Using the unnamed code with r2SCAN+D3(BJ), the minimum direct gap is calculated for candidates from 12 sheets that contain gallium, one at a time, until one reaches 1.28 eV within 0.05 eV.

Earlier calculations give the following values of mean nearest-neighbour distance for the candidates.

\begin{tabular}{lrr}
\hline
candidate & form & mean nearest-neighbour distance (Å) \\
\hline
Ga3In3Te4Se2 & single layer & 2.6106 \\
ZnGa2S4 & 2 layers & 2.2703 \\
GaTeCl & 2 layers & 2.3302 \\
GaIn3Se3S & single layer & 2.5219 \\
Ga4In2SeS5 & single layer & 2.3898 \\
Ga2SnI6 & 4 layers & 2.6288 \\
GaInTe2 & 2 layers & 2.6835 \\
GaIn5Se6 & 2 layers & 2.5929 \\
AlGaTe2 & single layer & 2.5719 \\
Al2GaTe3 & 2 layers & 2.5743 \\
GaInSe2 & 3 layers & 2.5125 \\
Ga3InSe4 & single layer & 2.4736 \\
\hline
\end{tabular}

In earlier work on sheets that contain gallium, those with a larger mean nearest-neighbour distance were mostly found to have a smaller minimum direct gap. Candidates are picked with this in mind.

1. A first calculation, for GaInSe2, returns 1.98 eV.
2. With the value above the target, a candidate with a larger mean nearest-neighbour distance is needed, and GaInTe2 (2.6835 Å) gives 1.31 eV.

The result is within tolerance of the target, which identifies this as the crystal sought.